At which biaxial strain in the (100) plane does W2MoO9 (Cmmm) attain a density of 5.31 g/cm³, within 0.01 g/cm³? The question was addressed by a series of MACE-MPA-0 calculations in MACE 0.3.16. The runs are restricted to the settings -0.8, 0, +0.8 and +1.6 %.

The first setting tested was 0 %, giving 5.38 g/cm³. Because stretching a crystal usually lowers its density, a result that is too high indicates on which side the next setting lies. +1.6 % was therefore run, giving 5.24 g/cm³. A linear estimate from the last two results places the target near +0.80 %. The closest available setting is +0.8 %, which gave 5.31 g/cm³. The required value of 5.31 g/cm³ is reproduced within the tolerance. No further settings were tried.